## Matching a target band gap within a set of crystals of four elements

The question addressed is which of 13 crystals of four elements reaches a band gap of 1.881 eV, within 0.100 eV. The band gap is obtained candidate by candidate from PBEsol calculations in GPAW 26.7.0. The geometries were taken from an earlier relaxation with PBE.

The mean atomic mass of each candidate is already known and is listed below.

```
candidate	structure	mean atomic mass (u)
Li2TaPO6	P4/m	32.2
Sr2NbInO6	Fm-3m	47.9
NbCuWO6	R3	48.5
Mg2NbAlS6	R3	36.1
BaYAu2O5	P4/mmm	77.8
MnGaPtRu	F-43m	105.2
BaCaZr2O6	P4/mmm	45.6
YScInN3	I4mm	48.5
Al8Cu2PtIr	C222	60.9
Al3Ga2As3P2	Imm2	50.7
HfTiSiGe	Pmm2	81.8
GaCuSeS	I2_12_12_1	61.1
Zn2SiGeN4	Pc	35.9
```

For crystals of four elements, earlier results indicate that the band gap is mostly smaller where the mean atomic mass is higher. This trend is used to choose the next candidate. The first calculation, for Al3Ga2As3P2, gives 1.295 eV. The value is below the target. A lower mean atomic mass is therefore sought, and Mg2NbAlS6 (36.1 u) is calculated next, giving 0.834 eV. Contrary to expectation, the result for Mg2NbAlS6 moves away from the target. Since the mean atomic mass does not account for everything, the search is continued. As the result falls short of the target, the next candidate should have a lower mean atomic mass. Li2TaPO6, at 32.2 u, is chosen and yields 1.830 eV. Accordingly, this is the crystal sought, and the search is concluded.